The task is to find a crystal with a band gap of 1.0 eV, within 0.1 eV. There are 11 crystals that contain sulfur to choose from. We calculate them one by one with TPSS in VASP. Below is the formation energy of each candidate, as found in earlier calculations.

```
candidate  structure  formation energy (eV/atom)
KSbS2           R-3m                       −0.72
Pb2SeS          P3m1                       −0.47
KBiS2           R-3m                       −0.85
Pb4SeS3        Pm-3m                       −0.57
Li3NbS4        P-43m                       −1.15
GaInS3            Cc                       −0.61
Pb4Se3S        Pm-3m                       −0.58
Al2TeS2       I4_1md                       −0.91
Cd2SeS        P4/mmm                       −0.51
NbCu3S4        P-43m                       −0.51
Cd4HgS5        I-4m2                       −0.51
```

Earlier results for crystals that contain sulfur show a pattern. Those with a higher formation energy mostly have a smaller band gap. We use this to choose the next candidate. Our first choice is Pb4Se3S. The calculated band gap is 0.3 eV. The result is too low. A crystal with a lower formation energy should help. We choose KSbS2, at −0.72 eV/atom, and get 1.0 eV. This is the crystal we want. It took two runs to find it.